This entry searches 8 crystals that contain magnesium for one whose effective hole mass is 1.09 mₑ to within 0.08 mₑ. Candidates are calculated one after another with PBEsol, using GPAW. Values of the minimum direct gap from earlier calculations are available for all candidates and are shown below.

```
candidate          minimum direct gap (eV)
MgZnS2 (P3m1)                        2.381
MgSiN2 (Pna2_1)                      4.502
MgZnSe2 (R3m)                        1.573
Mg2SiSnN4 (I-4)                      2.421
MgZn5Te3S3 (P3m1)                    0.429
Mg2Al3InO8 (Cm)                      3.094
MgPbS2 (P3m1)                        1.548
Mg3CdO4 (Cm)                         1.498
```

The choice is guided by earlier results for crystals that contain magnesium, in which the minimum direct gap and the effective hole mass mostly rise together.

The crystal MgZnSe2 comes first, and its effective hole mass turns out to be 0.30 mₑ. Since the result lies below the target, the next candidate should have a larger minimum direct gap. The crystal MgZnS2, with 2.381 eV, gives 0.49 mₑ. The value is too low, which points to a larger minimum direct gap. The next choice, Mg2Al3InO8 at 3.094 eV, yields 3.74 mₑ. By a linear estimate from the last two results, the target corresponds to a minimum direct gap near 2.513 eV. The closest remaining candidate is Mg2SiSnN4 (2.421 eV), which yields 1.07 mₑ. The value is close enough to the target of 1.09 mₑ, so the search ends with this crystal.